For Re (Pm-3m), the task is to find the volume per atom at which the pressure equals −4.7 GPa to within 2.0 GPa. The runs below are r2SCAN calculations done in the unnamed code. The runs can only be made at the following settings: 15.52, 16.194, 16.819, 17.545, 18.219 and 18.894 Å³.

A first calculation at 16.819 Å³ yields 0.0 GPa.

To correct a value that is too high, we use the fact that a smaller volume means a higher pressure. This leads to 17.545 Å³, and the run gives −10.5 GPa.

The search ends without a match. Between 16.819 Å³ and 17.545 Å³ the result passes −4.7 GPa, yet both values stay outside the tolerance. The best available choice is 16.819 Å³, which gives 0.0 GPa. A linear estimate places the target at about 17.14 Å³.